We search 8 crystals of space group P6_3mc that contain carbon for one whose formation energy equals 0.138 eV/atom within 0.030 eV/atom. Each candidate in turn gets a calculation with rev-vdW-DF2 in VASP 6.6.1. The following table collects the mean nearest-neighbour distance of the candidates, as earlier calculations give it.

| candidate | mean nearest-neighbour distance (Å) |
|---|---|
| ZrSiC2 | 1.9787 |
| GeSn3C2 | 2.2812 |
| Si3GeC2 | 1.9803 |
| HfSiC2 | 1.9717 |
| GePb3C2 | 2.3947 |
| SiC | 1.8919 |
| NbSiC2 | 1.9618 |
| TiSiC2 | 1.9363 |

Earlier results for crystals of space group P6_3mc that contain carbon show that those with a larger mean nearest-neighbour distance mostly have a higher formation energy, and this guides the choice of the next candidate.

For NbSiC2, the first candidate, the calculated formation energy is 0.092 eV/atom.

The value falls short, so the search moves to a larger mean nearest-neighbour distance. ZrSiC2, at 1.9787 Å, returns -0.016 eV/atom.

The value for ZrSiC2 moves the wrong way. Clearly the mean nearest-neighbour distance is not all that counts. A larger mean nearest-neighbour distance should raise the value, so we try Si3GeC2 (1.9803 Å) and find 0.132 eV/atom.

Si3GeC2 meets the target with 0.132 eV/atom, after three runs.